# Finding the biaxial strain in the (001) plane that gives RbCaInP2 (P-4m2) a target mean nearest-neighbour distance

Search for RbCaInP2 (P-4m2): at what biaxial strain in the (001) plane is the mean nearest-neighbour distance equal to 2.831 Å, within 0.002 Å? Each run is a PBEsol+D3(BJ) calculation in GPAW. Runs are available only at -2.4, -1.2, 0, +1.2 and +2.4 %.

The first run is at 0 %. It gives 2.818 Å. The value is too low, and stretching a crystal usually moves its atoms apart. So +1.2 % comes next. It gives 2.830 Å. That is close enough to 2.831 Å. Search done after two runs.